We look for the biaxial strain in the (001) plane that brings the minimum direct gap of LiZnP (half-Heusler) to 2.48 eV (tolerance 0.02 eV), calculating with HSE06@PBE in GPAW. All calculations start from structures relaxed with PBE. Settings available for runs: -2, -1, 0, +1 and +2 %. Intermediate values are not covered.

At 0 %, the calculation gives 2.40 eV. The result lies below the target. To find the direction, a second run at +1 % follows, giving 2.26 eV.

The last two runs, joined by a straight line, point to about -0.6 %. The closest setting we can use is -1 %, giving 2.48 eV. This meets the target of 2.48 eV within tolerance, and the search ends after three runs in total.